Matching a wanted net spin moment per atom within films that contain nickel

Which of 9 films that contain nickel has a net spin moment per atom of 2.02 μB, within 0.06 μB? The net spin moment per atom is calculated with PW91 in FLEUR, one candidate at a time. The geometries come from an earlier relaxation with PBEsol.

The following table lists the density of states near the Fermi level of the candidates. All values come from earlier calculations.

```
candidate       crystal structure                     film  DOS within 0.2 eV of the Fermi level (states/eV per atom)
CoNi2CuPt(001)                  –  12 Å, Pt at the surface                                                      1.333
Co2Ni2Cu(001)                   –  12 Å, Co at the surface                                                      1.112
FeNi3Pt(100)                    –   7 Å, Pt at the surface                                                      1.127
Fe2Ni3(100)                     –   7 Å, Fe at the surface                                                      1.034
Ni2Cu3(111)                     –  10 Å, Ni at the surface                                                      0.967
Ni2Rh3(111)                     –  11 Å, Ni at the surface                                                      1.787
FeNi3(111)             Cu3Au type                    8.1 Å                                                      0.820
FeNi(110)                  P4/mmm                    7.0 Å                                                      1.044
Fe2CoNi(110)               P4/mmm                    8.1 Å                                                      0.785
```

For films that contain nickel, a higher density of states near the Fermi level mostly goes with a smaller net spin moment per atom. The search uses this trend to pick candidates. Ni2Rh3(111) is calculated first. It gives 0.30 μB. Since the result is too low, Ni2Cu3(111) comes next. Its density of states near the Fermi level of 0.967 states/eV per atom is lower. The calculation gives 0.10 μB. This result goes the wrong way. By the rule of thumb, Ni2Cu3(111) should have come closer. Clearly the density of states near the Fermi level is not the only factor. The search continues. Since the result is too low, Fe2CoNi(110) comes next. Its density of states near the Fermi level of 0.785 states/eV per atom is lower. The calculation gives 1.99 μB. This is the crystal that was sought.